Screening crystals of space group P-6m2 for a set value of elastic constant C11

Among 13 crystals of space group P-6m2, one is sought whose elastic constant C11 equals 343.3 GPa to within 20.0 GPa. Candidates are calculated one by one with PBEsol in the unnamed code. For each candidate, the mean nearest-neighbour distance is already available from previous calculations.

| candidate | mean nearest-neighbour distance (Å) |
|---|---|
| Al3Ru3W2 | 2.66 |
| TiTaN2 | 2.15 |
| Y2Sc2Si3 | 2.62 |
| Ta3V2N5 | 2.14 |
| Ti3MoN4 | 2.12 |
| ZrTaN2 | 2.21 |
| LaAlGa | 2.78 |
| Nb4Se3S | 2.53 |
| V2W3N5 | 2.12 |
| TiMo2CN2 | 2.15 |
| Zr2HfTaN4 | 2.23 |
| SrGeSn | 2.98 |
| TaAlMoC | 2.29 |

For crystals of space group P-6m2, earlier results indicate that the elastic constant C11 is mostly lower where the mean nearest-neighbour distance is larger. This serves as a guide.

1. Zr2HfTaN4 is calculated first and gives an elastic constant C11 of 549.0 GPa.
2. A value above the target calls for a larger mean nearest-neighbour distance. The choice is Nb4Se3S, whose mean nearest-neighbour distance is 2.53 Å, and its result is 242.1 GPa.
3. Since the value is too low, the search moves to a smaller mean nearest-neighbour distance. TaAlMoC, with 2.29 Å, gives 361.1 GPa.

The target was 343.3 GPa. This crystal meets it within the tolerance, so the search stops here.